The pressure giving a volume per atom of 12.687 Å³ ± 0.030 Å³ for SrCaSn2O6 (Fm-3m) is sought. Runs are made with PBEsol in VASP. No settings other than 0, 2.5, 5 and 7.5 GPa can be run.

Run 1, at 0 GPa: 13.226 Å³. Result so far: too high. It is known that pressure lowers the volume per atom. Accordingly, 5 GPa was run next and gave 12.844 Å³. By a straight line through the two latest results, the target lies at about 7.1 GPa. The run at 7.5 GPa, nearest to it, gives 12.674 Å³. This falls within the tolerance, so no further settings were tried.

A record of all runs, in chronological order, is given below.

| pressure (GPa) | volume per atom (Å³) |
|---|---|
| 0 | 13.226 |
| 5 | 12.844 |
| 7.5 | 12.674 |